## Finding the thickness of a film with (11-20) faces that gives SrAlGa (P-6m2) a chosen mean nearest-neighbour distance

The aim is to find the thickness of a film with (11-20) faces at which SrAlGa (P-6m2) has a mean nearest-neighbour distance of 2.73 Å, to within 0.01 Å. Each trial setting is calculated with PET-MAD-S 1.6 using UPET. Runs are available at 4.4, 6.6, 8.7 and 10.9 Å and at no other settings.

We begin at 8.7 Å and obtain 2.80 Å. This is too high. With a single run we cannot tell which direction to move, so a second run is made at 4.4 Å. It gives 2.73 Å. That is within the tolerance, and the search stops here, after two runs in total.